We look for the pressure at which the volume per atom of KI (rock salt) reaches 35.7 Å³ within 0.4 Å³, and answer this with r2SCAN calculations in GPAW. Only the settings 0, 1.5, 3 and 4.5 GPa are open to calculation.

At 0 GPa, the first run yields 44.2 Å³. The value so far is too high. Since pressure lowers the volume per atom, the next run moves to 1.5 GPa, which gives 40.3 Å³.

From a linear estimate through the last two runs, the target lies at about 3.3 GPa. The closest setting we can use is 3 GPa, which gives 37.7 Å³. A straight line through the two latest results crosses the target near 4.2 GPa. We therefore calculate at 4.5 GPa, the nearest setting, and get 35.8 Å³. This is close enough to the target of 35.7 Å³, which ends the search after four runs.